The band gap of GaBP2 (P3m1) depends on the biaxial strain in the (0001) plane, and the task is to find the setting at which it equals 0.449 eV within 0.020 eV. All calculations use PBEsol in VASP. For this question, the available settings are -2, 0, +1 and +2 %. Runs at any setting in between cannot be made.

The search begins at 0 %, where the result is 0.240 eV.

The value lies below the target. Since one run alone does not indicate the direction to take, a second calculation is done at -2 %, which gives 0.000 eV.

Drawing a straight line through the last two runs places the target near +1.7 %. The closest setting that can be used is +2 %, and there the result is 0.437 eV.

This is close enough to the target to end the search, which took three runs in total.